Goal: find the biaxial strain in the (10-10) plane that brings the volume per atom of TiWC (P3m1) to 12.25 Å³ within 0.03 Å³, using PBEsol calculations in VASP 6.6.1. For this check, calculations are possible at -2, -1, 0, +1 and +2 % only, and I cannot add intermediate settings.

My first setting was +1 %, which gives 12.47 Å³. It is known that stretching a crystal usually gives it more volume. The value I have is too high, so I stepped to -1 % on the appropriate side and obtained 12.16 Å³. From the last two runs, a linear estimate points to about -0.4 %, so I chose 0 % as the nearest available setting. It gives 12.31 Å³. The search ends without a match. Between the neighbouring settings -1 % and 0 % the result crosses 12.25 Å³, but neither run is within tolerance. I record 0 % as the closest, with 12.31 Å³, and estimate by straight-line interpolation that 12.25 Å³ would be reached at about -0.4 %.